To find the pressure that brings the change in volume per atom of Ta2O5 (Cmmm) to −0.660 % within 0.090 %, runs with PET-OMAD-S in UPET are made at several settings. Runs could be performed at 1.5, 3, 4.5 and 6 GPa and at no other settings.

A first calculation at 3 GPa gives −1.321 %. The value falls short of the target, and with only one run the direction is unknown. A second run at 4.5 GPa gives −1.945 %. A straight line through the last two runs reaches the target at about 1.4 GPa. The nearest available setting is 1.5 GPa, which gives −0.674 %. That result is within the tolerance, and no further runs were needed.